Identifying crystals that contain hafnium with a target band gap

Which of 9 crystals that contain hafnium has a band gap of 5.416 eV, within 0.200 eV? To answer this, the band gap is calculated candidate by candidate at the SCAN level using VASP. The geometries used here were obtained from earlier relaxations with LDA. The mean atomic mass, already known for every candidate, is listed below.

```
candidate           mean atomic mass (u)
ZrHf2Nb3N6 (P3m1)                  67.58
HfTa2N3 (P-6)                      97.07
HfMoN2 (P-6m2)                     75.61
HfSi2O6 (C222)                     36.74
HfNbV2Se8 (P2/m)                   83.75
SrHfO3 (P4/mbm)                    62.82
HfTiO4 (I-4m2)                     48.39
Sc4ZrHfSi2O14 (Cm)                 33.17
CaHfO2F2 (R3m)                     48.09
```

Previous results for crystals that contain hafnium reveal an inverse correlation: those with a higher mean atomic mass mostly exhibit a smaller band gap. This informs the order of evaluation.

The first candidate, HfTa2N3, gives a band gap of 0.000 eV. The result is below the target, so HfTiO4, with a lower mean atomic mass of 48.39 u, is calculated next and gives 2.687 eV. With the value too low, a lower mean atomic mass is sought, and HfSi2O6 (36.74 u) is selected. It returns 5.452 eV. The target is reproduced within the tolerance, and this crystal is accordingly selected.